Among 11 crystals that contain hafnium, we seek one with a band gap of 0.5 eV, allowing a deviation of 0.1 eV. Each candidate is calculated separately with evGW0@r2SCAN, using VASP. The geometries come from an earlier relaxation with r2SCAN and were kept as they were for the present calculations.

The table below gives the mean atomic mass of each candidate, which was already known before the search began.

\begin{tabular}{lrr}
\hline
candidate & structure & mean atomic mass (u) \\
\hline
HfRuTe & half-Heusler & 136 \\
HfO2 & Pca2\_1 & 70 \\
BaHfAl2O6 & P4/mmm & 47 \\
Hf3SnO8 & Cmmm & 65 \\
Hf2CN4 & P-3m1 & 61 \\
HfTi7O16 & P1 & 32 \\
Ca3HfSnO7 & I4mm & 44 \\
Hf2InCuO6 & R3 & 63 \\
ZrHf2GeO8 & C2/m & 54 \\
MgHfN2 & P3m1 & 58 \\
HfTiPb2O6 & P4/mmm & 74 \\
\hline
\end{tabular}

Since earlier results for crystals that contain hafnium show that those with a higher mean atomic mass mostly have a smaller band gap, the mean atomic mass served as a guide in choosing the next candidate.

A first calculation, for HfTiPb2O6, returns 2.6 eV. That result is too high, so the next candidate is a crystal with a higher mean atomic mass: HfRuTe, whose mean atomic mass is 136 u. It gives 0.5 eV. With this the search ended, since this crystal meets the target of 0.5 eV, after two runs in total.